This section traces a search for the biaxial strain in the (10-10) plane at which the minimum direct gap of BaO (NiAs type) equals 4.280 eV, within 0.007 eV, based on DD-PBE0 calculations performed in VASP. The geometries were taken from an earlier relaxation with HSE06. Calculations are available only at the following settings: -3, -2, -1 and 0 %.

The first run, at 0 %, gives 4.317 eV. A value that is too high at the very end of the range leaves only one direction open. The search accordingly moves to −1 %, where the result is 4.279 eV. With 4.279 eV at −1 %, the target is met, and the search is complete after two runs. To reach exactly 4.280 eV, an interpolation between the runs suggests a setting of about −0.97 %.